Suppose we need the volume per atom of Zr2Nb3C2N3 (R3m) to be 11.08 Å³, within 0.02 Å³. We find the pressure that achieves this by calculating with r2SCAN in VASP 6.6.1 at one setting after another. Only a fixed set of settings is available for the runs, namely 0, 3, 6 and 12 GPa.

Our first calculation is at 0 GPa. The result is 11.53 Å³.

The result so far is too high. Since pressure lowers the volume per atom, the next setting should lie on the side that corrects this, so we ran 3 GPa, which gave 11.41 Å³.

Assuming the result changes linearly through the last two runs, the target lies at about 11.3 GPa. Using the nearest possible setting, 12 GPa, we obtain 11.08 Å³.

This result meets the target within the tolerance, so we stopped the search at this point.